## Locating a required maximum gap near the Fermi level among point defects in crystals that contain sodium

Among 11 point defects in crystals that contain sodium, a crystal with a maximum gap near the Fermi level of 1.55 eV, within 0.20 eV, is sought. Candidates are calculated one after another with PBEsol, using Quantum ESPRESSO 7.5.

The change in volume per atom of each candidate is known from earlier calculations and is listed below.

| candidate | crystal structure | defect | change in volume (%) |
|---|---|---|---|
| KNaMg2F6 | P4/mmm | 8.33% O | 1.00 |
| Cs2NaLaCl6 | Fm-3m | K-doped, cell of 40 atoms | 3.49 |
| NaRhO2 | R-3m | 25% Ca | 1.40 |
| BaNaSrClO6 | F-43m | Li-doped, cell of 40 atoms | -1.26 |
| NaAgCl2 | P4/mmm | S-doped, cell of 32 atoms | 1.02 |
| NaLi2F3 | P2_1/m | Mg-doped, cell of 24 atoms | 8.67 |
| NaCoF4 | Cmmm | 12.5% O | -1.35 |
| NaHF2 | I4/mcm | Mg-doped, cell of 32 atoms | 3.79 |
| NaCl | rock salt | S-doped, cell of 54 atoms | 0.29 |
| NaLiNb2O6 | R3 | 16.7% F | 1.70 |
| Na4LiF5 | R-3m | K-doped, cell of 30 atoms | 3.51 |

Among point defects in crystals that contain sodium, earlier results indicate that a larger change in volume per atom mostly goes with a larger maximum gap near the Fermi level. The search uses this as a guide.

1. For K-doped Cs2NaLaCl6, the first candidate, the result is 4.99 eV.
2. This is above the target, so a crystal with a smaller change in volume per atom is taken next. The choice is Li-doped BaNaSrClO6, whose change in volume per atom is -1.26 %, and it gives 1.53 eV.

This crystal is therefore the one sought, and the search ends here.